Which of the crystals of three elements meets a target volume per atom

Here the question is which of 13 crystals of three elements reaches a volume per atom of 14.067 Å³, within 0.600 Å³. We answer it by calculating one candidate after another with PBEsol in Quantum ESPRESSO.

The known mean atomic mass of the candidates is collected in the following table.

| candidate | structure | mean atomic mass (u) |
|---|---|---|
| TiPtGe2 | Pmn2_1 | 97.1 |
| V4Co4N | Imm2 | 50.4 |
| MgMnO2 | R-3m | 27.8 |
| FeAgAs | P4/nmm | 79.5 |
| Mn2PBr | R-3m | 55.2 |
| Y3InN4 | Pm-3m | 54.7 |
| In5Sb4P | R3m | 109.2 |
| PtGe2Te3 | Immm | 120.5 |
| FeCo2Ni | P4/mmm | 58.1 |
| TaNbN | P4/nmm | 96.0 |
| NbGaP | P-62m | 64.5 |
| Ti2NbN3 | Cmmm | 38.4 |
| Mg3ZnSe4 | P3m1 | 56.8 |

For crystals of three elements, earlier results link a higher mean atomic mass to a larger volume per atom in most cases, and the search relies on this link.

1. For the first candidate, Ti2NbN3, the calculation gives 9.736 Å³.
2. The result falls short of the target. We turn to a crystal with a higher mean atomic mass, Mg3ZnSe4 with 56.8 u, and obtain 25.131 Å³.
3. A straight line through the last two results puts the target at a mean atomic mass of about 43.6 u. Of the candidates left, V4Co4N comes nearest with 50.4 u, and it gives 10.731 Å³.
4. From the last two results, a linear estimate places the target at a mean atomic mass of about 51.9 u. We choose Y3InN4, whose mean atomic mass of 54.7 u is nearest, and obtain 13.966 Å³.

The search therefore ends with this crystal, after four runs.